# Finding the biaxial strain in the (001) plane that gives Ge7SnSe8 (Cm) a chosen minimum direct gap

Calculations with PBE0@PBE in GPAW are used to find the biaxial strain in the (001) plane at which Ge7SnSe8 (Cm) has a minimum direct gap of 2.365 eV. A deviation of up to 0.009 eV is accepted. The structures come from an earlier relaxation with r2SCAN+rVV10. The search is limited to the settings 0, +0.8, +1.6 and +2.4 %, since runs are possible there and nowhere else.

The search starts at 0 %. The result is 2.070 eV. The result of the first run, taken at an end of the available settings, is too low. This leaves the settings on one side only. With +1.6 %, the calculation gives 2.338 eV. The target is still ahead in the same direction. The next run is at +2.4 %. It gives 2.361 eV. This is within the tolerance. The search is complete.